A crystal with a given shear modulus among crystals that contain oxygen

Goal: a shear modulus of 145 GPa, within 2 GPa, among 13 crystals that contain oxygen. Candidates are calculated singly with PET-OMat-S+D3(BJ) in UPET.

Before the search, the volume per atom of each candidate is known from previous calculations, as listed below.

| candidate | volume per atom (Å³) |
|---|---|
| NbCrO4 (Cmcm) | 12.883 |
| Li7VO6 (R3) | 8.441 |
| GaCuW2O8 (P2) | 11.026 |
| Li3NbO4 (Pnma) | 11.460 |
| NiO2 (Fd-3m) | 10.022 |
| TaNb2AsO10 (P-4) | 13.489 |
| CrMoSO5 (Pm) | 17.124 |
| NbAlO4 (I-4m2) | 11.704 |
| K3Cr2CuO8 (P-3m1) | 14.632 |
| NaLaMgMoO6 (F-43m) | 11.944 |
| LaFe2BiO6 (R3) | 12.404 |
| TaV3O10 (P1) | 10.880 |
| AlHO2 (Pa-3) | 6.814 |

Guide for the search: in earlier results for crystals that contain oxygen, a larger volume per atom mostly came with a lower shear modulus.

First comes K3Cr2CuO8, whose shear modulus is 22 GPa. The result is too low. With a smaller volume per atom of 6.814 Å³, AlHO2 is next and gives 146 GPa. Its value matches the target of 145 GPa within the tolerance, so this is the crystal we were looking for.